The task is to find the share of Ge replaced by Si at which Ni2PdPtGe4 (Pm) has a bulk modulus of 120.9 GPa, within 2.0 GPa, using MACE-MPA-0 calculations in MACE. Runs are possible at 0, 25, 50 and 75 %, and at no other settings.

A first calculation is made at 75 %. It returns 157.0 GPa.
With the first run at a limit of the range and its value too high, the remaining candidates all lie on one side. Trying 50 % next gives 140.4 GPa.
By a linear estimate from the last two runs, the target lies near 21 %. The run at 25 %, the nearest setting available, gives 135.5 GPa.
The direction was right but the distance was not, so 0 % comes next, with a result of 122.1 GPa.
Done: 0 % gives 122.1 GPa, which meets the target after four runs.